## Search over pressure for a target lattice parameter b of AlGa3O6 (Cm)

This section records a search for the pressure at which the lattice parameter b of AlGa3O6 (Cm) equals 2.9999 Å to within 0.0030 Å. All runs used PBE in SIESTA 5.4.2. The answer has to come from runs at 0, 2.5, 5, 7.5 and 10 GPa, as I cannot run at any other setting.

The first run, at 0 GPa, gives 3.0492 Å.

The current value is too high. From physics, pressure usually shortens the lattice parameters. The next setting is therefore 5 GPa, and there the value is 3.0212 Å.

The change went the right way but fell short. Going further, to 10 GPa, gives 2.9981 Å.

That result lies close enough to the target of 2.9999 Å, and the search stops after three runs.

Between the runs, an interpolation puts exactly 2.9999 Å at about 9.61 GPa.